At what biaxial strain in the (100) plane does the volume per atom of SrCuO2 (P4/mmm) reach 12.727 Å³, within 0.030 Å³? Calculations with r2SCAN in the unnamed code answer this. Only -3.6, -2.4, -1.2 and 0 % are open to calculation.

A first calculation at 0 % gives 13.155 Å³. So far the result is too high. We know that stretching a crystal usually gives it more volume. That points to -1.2 %, which gives 12.944 Å³. Assuming a straight line through the last two runs, the target falls at about -2.4 %. The nearest setting, -2.4 %, gives 12.739 Å³. The target is 12.727 Å³, and this result lies within the tolerance. We stop here.